Among 10 crystals with the rock-salt structure that contain tellurium, we look for one with a formation energy of -1.738 eV/atom, within 0.070 eV/atom. Each candidate is calculated in turn, using MACE-MPA-0 in MACE 0.3.16. From earlier calculations, the candidates have these values of volume per atom:

```
candidate  volume per atom (Å³)
CdTe                     28.993
ZrTe                     25.677
EuTe                     34.741
AgTe                     25.199
InTe                     31.196
SrTe                     37.870
BaTe                     44.410
PbTe                     35.372
GeTe                     27.120
AsTe                     25.855
```

Earlier results for crystals with the rock-salt structure that contain tellurium show that those with a larger volume per atom mostly have a lower formation energy. This guides the choice of the next candidate. The search begins with InTe, which gives -0.319 eV/atom. That is too high, so next we take a crystal with a larger volume per atom: BaTe, whose volume per atom is 44.410 Å³. It gives -1.814 eV/atom. The value is below the target, so we turn to a crystal with a smaller volume per atom. For SrTe, at 37.870 Å³, the result is -1.769 eV/atom. Since the result lies within the tolerance, this is the crystal sought and no further candidates need checking.